Which pressure brings the lattice parameter c of ZnSnO2 (Pmm2) to 7.57 Å, within 0.05 Å? Calculations with PBE+D3(BJ) in VASP can answer this. Runs are possible at 0, 2, 4 and 6 GPa and at no other settings.

At 0 GPa, the calculation gives 8.61 Å. Because pressure usually shortens the lattice parameters, and the current value is too high, the appropriate next step is 4 GPa. The run there gives 7.79 Å. Drawing a straight line through the two most recent points puts the target near 5.1 GPa, so the next run is at 6 GPa, the closest setting available, and it yields 7.57 Å. This agrees with 7.57 Å within the tolerance, so no further runs are needed.